# Tuning the minimum direct gap of HfGeO4 (Cmmm) by varying the biaxial strain in the (001) plane

Using VASP with LDA, we search for the biaxial strain in the (001) plane at which the minimum direct gap of HfGeO4 (Cmmm) equals 1.57 eV within 0.01 eV. The runs are restricted to -1, 0, +1 and +2 %, and no other settings can be used.

Starting at 0 %, we obtain 1.63 eV.

This lies above the target, and one point alone does not tell us which way to move. At −1 % we obtain 1.67 eV.

Moving this way made things worse, so the next run is at +1 %, on the opposite side. It gives 1.60 eV.

A straight line through the last two runs reaches the target at about +1.9 %. The nearest available setting is +2 %, which gives 1.57 eV.

This result is close enough to the target, so no further runs are needed.